Finding a crystal with a given density among crystals of space group P3m1

Task: among 10 crystals of space group P3m1, find one with a density of 5.14 g/cm³, within 0.30 g/cm³. Each candidate is calculated in turn with MACE-MPA-0 in MACE 0.3.16. Known values of the mean atomic mass for all candidates:

```
candidate  mean atomic mass (u)
GaB2As3                    52.7
Si11Pb                     43.0
HfMo5CN5                   61.7
AlGaBN3                    24.9
CaTiSO2                    30.4
CoNiPd2                    82.6
InAuS2                     94.0
SnPb3C4                    98.5
KNa2Nb3O9                  33.9
TiMoN2                     43.0
```

For crystals of space group P3m1, those with a higher mean atomic mass mostly have a higher density. This guides the choice.

Start with KNa2Nb3O9. The result is 4.22 g/cm³.

Too low. Next is Si11Pb, whose mean atomic mass is higher (43.0 u). The result is 3.26 g/cm³.

This is further from the target, not closer. So the mean atomic mass is not the only factor. We go on with the search after Si11Pb. Since the value lies below the target, we choose HfMo5CN5, a crystal with a higher mean atomic mass (61.7 u). It returns 9.82 g/cm³.

A straight line through the last two results puts the target at a mean atomic mass of about 48.4 u. Of those left, GaB2As3 comes nearest, with 52.7 u. It gives 5.26 g/cm³.

This crystal matches the target. The search ends.